We have 9 films that contain cadmium and want one with a band gap of 0.831 eV, give or take 0.070 eV. The band gap is obtained from PBE calculations in VASP, for one candidate after another.

For reference, the table below lists the mean nearest-neighbour distance of every candidate, taken from earlier calculations.

| candidate | crystal structure | film | mean nearest-neighbour distance (Å) |
|---|---|---|---|
| MgZnCd2Te4(010) | Cm | 9.2 Å | 2.7260 |
| MgCd3(111) | Cu3Au type | 5.1 Å | 3.1412 |
| Tl2CdSnTe4(100) | I-42m | 4.3 Å | 3.0211 |
| CdHg4S5(100) | I-4m2 | 4.2 Å | 2.4953 |
| SrCdPbP2(0001) | – | 15 Å, Pb at the surface | 2.8409 |
| CdAg2Au3(11-20) | – | 9 Å, Cd at the surface | 2.8513 |
| MgZn2CdTe4(010) | Cm | 11.2 Å | 2.6892 |
| BaCdSbF(100) | P4/nmm | 9.3 Å | 2.7239 |
| CdPbTe2(100) | Pmn2_1 | 6.8 Å | 2.9647 |

In earlier results for films that contain cadmium, candidates with a larger mean nearest-neighbour distance have mostly had a smaller band gap, which points the search in a useful direction.

We start with MgCd3(111), whose band gap comes out as 0.000 eV.

Too low. The next candidate, CdAg2Au3(11-20), has a smaller mean nearest-neighbour distance (2.8513 Å) and gives 0.000 eV.

To bring the value up, we pick BaCdSbF(100), whose mean nearest-neighbour distance of 2.7239 Å is smaller. This yields 0.794 eV.

The search is therefore over: this crystal meets the requirement.